**Search over pressure for a given lattice parameter a of HfW3Mo2N6 (P-3m1)**

Which pressure brings the lattice parameter a of HfW3Mo2N6 (P-3m1) to 2.856 Å, within 0.002 Å? Calculations with PBEsol, done in VASP, settle this. The available settings are 0, 4, 8 and 16 GPa. No other setting can be run.

The first run, at 8 GPa, gives 2.834 Å. The value so far is too low. Since pressure usually shortens the lattice parameters, the next setting is 4 GPa. It gives 2.845 Å. A straight line through the last two runs reaches the target at about 0.0 GPa. The nearest available setting is 0 GPa. It gives 2.856 Å. This matches 2.856 Å within the tolerance. The search stops after three runs.